Identifying a crystal with a given ionisation energy among sheets that contain oxygen

The task is to find, among 10 sheets that contain oxygen, a crystal whose ionisation energy is 5.0 eV, within 0.2 eV. Each candidate is calculated in turn with LDA as implemented in Quantum ESPRESSO. Relaxation of the crystal structures had been carried out earlier, with r2SCAN+D3(BJ).

The table below lists the band gap of the candidates, as obtained in earlier calculations.

| candidate | form | band gap (eV) |
|---|---|---|
| AsPO4 | 2 layers | 4.17 |
| ZrMo2O8 | 2 layers | 3.17 |
| PtO2 | 4 layers | 1.31 |
| ZnCdH4O4 | single layer | 2.21 |
| SnO | 3 layers | 0.54 |
| BiClO | 2 layers | 2.53 |
| Tl2O | 3 layers | 0.72 |
| AlHO2 | 2 layers | 4.49 |
| LiHO | 5 layers | 3.92 |
| CdH2O2 | 4 layers | 1.69 |

Among sheets that contain oxygen, a larger band gap has mostly gone together with a higher ionisation energy in earlier results, and the choice of candidates is guided by this. The search begins with AlHO2. Its ionisation energy is 5.9 eV. The result lies above the target. Moving to a smaller band gap, we calculate LiHO (band gap 3.92 eV) and find 5.1 eV. This crystal matches the target of 5.0 eV within the tolerance and is the one that was looked for.